## Selecting among crystals that contain carbon by volume per atom

Calculations with PBE+D3 in CP2K are used to find, among 10 crystals that contain carbon, one whose volume per atom is 13.97 Å³ within 0.20 Å³. Candidates are taken one at a time. The table below gives the known mean atomic mass of each candidate.

```
candidate     structure  mean atomic mass (u)
Si3SnC4           P-43m                 31.38
Sn6C5              C2/m                 70.21
SiPbC2           P6_3mc                 64.83
La6ZnSiC2        P4/mmm                 95.09
SiGe2C            P-4m2                 46.34
SiC3               P3m1                 16.03
SiSn3C4           P-43m                 54.03
GePbC2            P-4m2                 75.96
SiSnC2              R3m                 42.70
AlInC      half-Heusler                 51.27
```

Earlier results for crystals that contain carbon show that those with a higher mean atomic mass mostly have a larger volume per atom. This trend, which holds for crystals that contain carbon, guides the choice of candidates.

The first candidate is La6ZnSiC2, with a volume per atom of 27.17 Å³.

The value is too high. A crystal with a lower mean atomic mass is taken next, Si3SnC4 (31.38 u), and gives 11.69 Å³.

A straight line through the last two results puts the target at a mean atomic mass of about 40.76 u. Of the candidates left, SiSnC2 comes closest (42.70 u), and it gives 13.89 Å³.

SiSnC2 meets the target with 13.89 Å³.